Si3N4 (Fd-3m): finding the biaxial strain in the (001) plane that gives a target mean nearest-neighbour distance

Using PET-OMat-S+D3(BJ) in UPET, we searched for the biaxial strain in the (001) plane at which Si3N4 (Fd-3m) has a mean nearest-neighbour distance of 1.808 Å, within 0.002 Å. Only -2.4, -1.2, 0, +1.2 and +2.4 % are available as settings for the runs.

A first calculation at 0 % yields 1.803 Å.
The current result is too low. Because stretching a crystal usually moves its atoms apart, the search moved to +1.2 %, which gave 1.808 Å.
The target was 1.808 Å, and this result is within the tolerance. The search ended after two runs.